**Matching a wanted minimum direct gap among crystals of three elements**

We have 11 crystals of three elements and want one with a minimum direct gap of 9.11 eV, give or take 0.20 eV. Each candidate gets its own DD-RSH-CAM calculation in VASP 6.6.1. Before these calculations, HSE06 relaxes the crystal structures.

The search can draw on the mean atomic mass, known for all candidates and listed below.

| candidate | structure | mean atomic mass (u) |
|---|---|---|
| Sr2SnO4 | I4/mmm | 51.1 |
| SrTiO3 | R-3c | 36.7 |
| Mg2Cd3Te5 | I-4m2 | 102.4 |
| MgSiO3 | Cmcm | 20.1 |
| Mg2Cd3S5 | I-4m2 | 54.6 |
| SrZrO3 | R-3c | 45.4 |
| TiSiO4 | I-4m2 | 23.3 |
| SrSnO3 | R-3c | 50.9 |
| CaHfN2 | P4/nmm | 61.6 |
| RbNbO3 | P4mm | 45.3 |
| AgBF4 | Cmcm | 32.4 |

Earlier results for crystals of three elements show that those with a higher mean atomic mass mostly have a smaller minimum direct gap. This trend guides the choice of candidates.

The first candidate is RbNbO3, and its minimum direct gap comes out at 5.62 eV. To raise the value, we try MgSiO3, with a mean atomic mass of 20.1 u, which is lower. It returns 9.04 eV. This is the crystal the search is after, found after two runs.